The pressure at which the Fermi velocity of Ag (fcc) reaches 14.48 ×10⁵ m/s, within 0.01 ×10⁵ m/s, is sought by calculations with LDA in GPAW. Runs are restricted to 0, 3, 6 and 9 GPa.

The initial calculation is performed at 9 GPa and yields 14.65 ×10⁵ m/s. 6 GPa was chosen next and gave 14.57 ×10⁵ m/s. It was selected because the first run, made at an extreme setting, gave a value that was too high, which leaves only the settings on one side. A straight line through the last two runs reaches the target at about 2.6 GPa. The nearest available setting, 3 GPa, gives 14.48 ×10⁵ m/s. This is within the tolerance, and the search ends after three runs.